This search goes through 12 crystals that contain titanium one at a time, calculating the bulk modulus with PET-MAD-S 1.6 in UPET 0.3.1, until one reaches 150.7 GPa within 6.0 GPa.

From earlier calculations, the candidates have the following volumes per atom:

```
candidate	structure	volume per atom (Å³)
TiNbSi2	R-3m	16.442
HfTiPt2S8	C2/m	20.685
Ti6CN5	P2/m	9.673
TiWPC	P-6m2	12.410
Ti8Si7Ge	Fmmm	14.690
TiAl6W	Cmmm	15.118
Ti2Pt2SiGe	R3m	17.155
MgTi4InC2	P-6m2	15.116
TiVGe2	R-3m	16.208
Ti2VCN2	P3m1	9.420
Ti2AlPt	P3m1	16.031
TiNbGe4	F222	15.939
```

For crystals that contain titanium, earlier results show that a larger volume per atom mostly goes with a lower bulk modulus. The choice of candidate follows this.

For Ti2VCN2, the first candidate, the bulk modulus is 260.2 GPa. That is too high, so next is a crystal with a larger volume per atom: Ti8Si7Ge, at 14.690 Å³. It gives 131.6 GPa. Since the value falls short, we chose TiWPC, with a smaller volume per atom of 12.410 Å³, and obtained 226.4 GPa. No crystal was found. On the evidence gathered and the rule steering the search, the volume per atom ought to lie between 12.410 Å³ and 14.690 Å³, and no untried candidate has a volume per atom in that range. The best result was Ti8Si7Ge's, at 131.6 GPa.